I wanted to find the pressure at which TaPtS4 (P2/m) has a mean nearest-neighbour distance of 2.4176 Å, give or take 0.0005 Å, and used PBE+D3(BJ) in VASP to get there. Runs are only possible at 0, 1, 2 and 3 GPa, so I'll stick to those.

First I tried 0 GPa. That gives 2.4251 Å.

At this point the value is too high. Since pressure usually brings the atoms closer together, I moved to 2 GPa, which gave 2.4188 Å.

That moves toward the target but falls short, so I pushed on to 3 GPa. The result is 2.4161 Å.

So the search ends without a match. The neighbours 2 GPa and 3 GPa straddle 2.4176 Å, and neither is close enough. I would report 2 GPa, which gave 2.4188 Å, and note that a linear estimate places the target near 2.4 GPa.